This section determines, by PBEsol calculations in VASP 6.6.1, the biaxial strain in the (001) plane that brings the minimum direct gap of Li4NF (I4_1/a) to 2.24 eV with a tolerance of 0.01 eV. The set of permitted settings is limited to -2.4, -1.2, 0, +1.2 and +2.4 %, and any run must use one of these.

The first run, at 0 %, gives 2.36 eV. This is above the target, and a single run does not show which way to move, so a second run is made at +2.4 %. It gives 2.25 eV. This falls within tolerance, so the search is complete after two runs.